This entry finds the strain along [0001] under uniaxial stress at which the transverse strain of Hg2TeSe (R3m) reaches 0.6 %, within 0.1 %. Calculations with PBE in GPAW supply each value. Only the settings -2, -1, +1 and +2 % are available for this search.

A first run at +2 % returns −0.6 %.

The value so far is too low. Since a crystal that is stretched in one direction usually shrinks across it, the search moves to −1 %, which gives 0.3 %.

A linear estimate from the last two runs puts the target near −2.0 %. The run at −2 %, the closest setting available, gives 0.6 %.

This lies within the tolerance, so the search stops here.